# Adjustment of pressure to reach the required volume per atom of Sn3PbTe4 (Pm-3m)

Target: a volume per atom of 29.4 Å³ for Sn3PbTe4 (Pm-3m), tolerance 0.3 Å³. Variable: pressure. Calculations: PBEsol in VASP. Runs are available only at the following settings: 0, 1.5, 3 and 6 GPa.

The first run, at 0 GPa, gives 31.6 Å³. Pressure lowers the volume per atom. With the value too high, this points to 1.5 GPa as the next setting. Result: 30.7 Å³. By a linear estimate, the target lies at about 3.7 GPa. Running at the nearest available setting, 3 GPa, gives 29.9 Å³. Continuing in the same direction, the run at 6 GPa gives 28.6 Å³. The results for the adjacent settings 3 GPa and 6 GPa enclose 29.4 Å³, yet each lies outside the tolerance. The closest result belongs to 3 GPa and amounts to 29.9 Å³. Joining the two results by a straight line gives an estimate of about 4.2 GPa for the target.